Which of 14 sheets that contain arsenic has an effective electron mass of 0.67 mₑ, within 0.03 mₑ? We calculate the effective electron mass one candidate at a time with PBEsol in GPAW.

Known values of the band gap, from earlier calculations, are as follows:

```
candidate      band gap (eV)
BiAs5Te7Se2            0.484
As4Se5S                0.672
SbAs3Te3Se3            0.628
BiSbAs2Te3Se3          0.619
AsCl3                  2.962
As2Te2S                0.707
AgBiAs2Se6             0.691
Sb2AsPS8               0.743
Sb2As2Te2SeS3          0.661
BiAs3Te3Se3            0.536
As2Se2S                1.507
Ta2BiAsS4O4            2.199
Sb2AsPO8               3.427
As4SeS5                1.815
```

Candidates are chosen using a trend seen in earlier results for sheets that contain arsenic. Those with a larger band gap mostly show a larger effective electron mass.

The first result, for BiAs5Te7Se2, is 0.09 mₑ. Too low. The next choice is AsCl3, whose band gap of 2.962 eV is larger, and its result is 0.65 mₑ. AsCl3 meets the target with 0.65 mₑ, after two runs.